We want to find the share of Se replaced by S at which Al2TeSe (single layer) has a lattice parameter a of 3.897 Å, give or take 0.005 Å. To get there we run r2SCAN calculations in VASP. Keep in mind that runs are possible only at 0, 33.3, 66.7 and 100 %, and at no other setting.

First we try 66.7 %. The result is 3.866 Å.

The value is below the target, and one point doesn't show us the direction. A second run at 33.3 % gives 3.897 Å.

This is close enough to 3.897 Å, and we can stop after two runs.